Search over share of Ge replaced by Si for a chosen lattice parameter c in NiPd2PtGe4 (Pm)

For NiPd2PtGe4 (Pm), the share of Ge replaced by Si giving a lattice parameter c of 6.069 Å within 0.010 Å is sought by calculation (PET-OMat-S, UPET). Runs can be set up at 0, 25, 50, 75 and 100 %. Intermediate settings are not possible.

Starting at 25 %, the result is 6.149 Å.

With the value too high and only one run so far, the next run is at 75 %. It gives 6.030 Å.

From a linear estimate through the last two points, the target lies at about 59 %. The nearest setting available is 50 %, which gives 6.075 Å.

That meets the target 6.069 Å within tolerance. Search stopped after three runs.